We search for the biaxial strain in the (10-10) plane at which the mean nearest-neighbour distance of La2Se2S (P-6m2) equals 2.884 Å within 0.003 Å, using PET-MAD-S 1.6+D3(BJ) in UPET. Runs can only be done at -2.4, -1.2, 0, +1.2 and +2.4 %. Nothing in between is available.

A first run at 0 % gives a value of 2.901 Å. The value so far is too high. Since stretching a crystal usually moves its atoms apart, the next run moves to -2.4 %, which gives 2.867 Å. The linear estimate from the last two runs puts the target near -1.2 %. We run at -1.2 %, the closest setting, and obtain 2.885 Å. This meets the tolerance, which ends the search after three runs.